The question is at which pressure the mean nearest-neighbour distance of Ni3Pt2Si3Ge2 (P3m1) reaches 2.3965 Å, within 0.0030 Å. It is answered by PET-OMat-S calculations in UPET. Only the settings 0, 3, 6 and 12 GPa can be used for the runs.

The search is started at 0 GPa, where 2.4024 Å results. It is known that pressure usually brings the atoms closer together. With the current value too high, the search was therefore moved to 3 GPa, which gave 2.3879 Å. The search ends without a setting inside the tolerance. Of the two neighbouring settings 0 GPa and 3 GPa, whose results enclose the target of 2.3965 Å, the closer one is 0 GPa, at 2.4024 Å. Linear interpolation between them places 2.3965 Å at about 1.2 GPa.